Which of 12 crystals of space group R3m has an isotopically pure lattice thermal conductivity at 300 K of 39 W/(m K) within 3 W/(m K)? To answer this, the isotopically pure lattice thermal conductivity at 300 K was calculated candidate by candidate using PET-MAD-S 1.6 in UPET 0.3.1. The candidates and their known values of mean atomic mass are given in the table below.

```
candidate    mean atomic mass (u)
Si3Ge4Sn                       62
Si3Ge5                         56
ZnHgSeS                        94
Al2GaInP4                      45
ZnCdSeS                        72
Al7Sb2As4P                     55
Si7Ge                          34
Al2GaIn2As5                    73
Ga7Sb2As4P                     76
B2SbAs                         55
GaSiP                          43
Ga5Sb3P2                       78
```

Among crystals of space group R3m, a higher mean atomic mass has mostly gone with a lower isotopically pure lattice thermal conductivity at 300 K in earlier results, and the selection was made accordingly. The calculation for ZnCdSeS, taken first, yields 11 W/(m K). This is below the target, so a crystal with a lower mean atomic mass was chosen next: Si3Ge4Sn, whose mean atomic mass is 62 u. It gives 37 W/(m K). This crystal is the one sought, and the search ends after two runs.